The question here is which biaxial strain in the (001) plane brings the volume per atom of NiCu6Pt (P4/mmm) to 12.006 Å³, within 0.020 Å³. I ran EAM in LAMMPS 22 Jul 2025 to find it. The available runs cover 0, +1.5, +3 and +4.5 % and nothing in between.

I start at +3 % and get 11.886 Å³. At this point the value was too low, and it is known that stretching a crystal usually gives it more volume. Following that, I tried +4.5 %, which gave 12.019 Å³. That is within the tolerance, so I ended the search here after two runs. By interpolation between runs, the value would be exactly 12.006 Å³ at about +4.35 %.